We want the thickness of a film with (0001) faces at which Li (hcp) has a mean nearest-neighbour distance of 2.9989 Å, to within 0.0040 Å. The runs below use PBEsol in Quantum ESPRESSO. Keep in mind that the calculations are available at 5, 10, 15 and 20 Å and at no other settings.

We start at 15 Å. This gives 2.9849 Å. Too low. One run is not enough to know which way to go, so the next run is at 20 Å. It gives 2.9968 Å. That meets the target within the tolerance, which ends the search after two runs.